**A target volume per atom among crystals that contain nitrogen**

Target: a volume per atom of 13.24 Å³, within 0.10 Å³. Candidates: 10 crystals that contain nitrogen. Each is calculated in turn with PBE in GPAW 26.7.0. Known mean atomic mass of the candidates:

```
candidate	mean atomic mass (u)
ScAlInN3 (Imm2)	38.1
TiNbN2 (I4_1/amd)	42.2
Ta5WN3 (Cm)	125.6
YScGaN3 (P3m1)	40.9
GaAlN2 (P4/mmm)	31.2
NbCrW3N5 (P3m1)	76.6
HfTi3CN3 (Amm2)	47.0
HfGeN2 (P4/mmm)	69.8
AlN (P6_3/mmc)	20.5
GeSn2N4 (P2_1/m)	52.3
```

Earlier results for crystals that contain nitrogen suggest that a higher mean atomic mass usually comes with a larger volume per atom. The search uses this.

The first candidate is YScGaN3, with a volume per atom of 11.93 Å³.

Below the target. HfGeN2 has a higher mean atomic mass, 69.8 u, and gives 11.98 Å³.

That is too low, so the next candidate has a higher mean atomic mass: NbCrW3N5, at 76.6 u. It gives 10.06 Å³.

The result of NbCrW3N5 is further from the target, not closer. So more than the mean atomic mass is at work. The search goes on. Since the value is too low, Ta5WN3 is tried next for its higher mean atomic mass of 125.6 u. It gives 13.29 Å³.

This is the crystal that was looked for, so the search ends.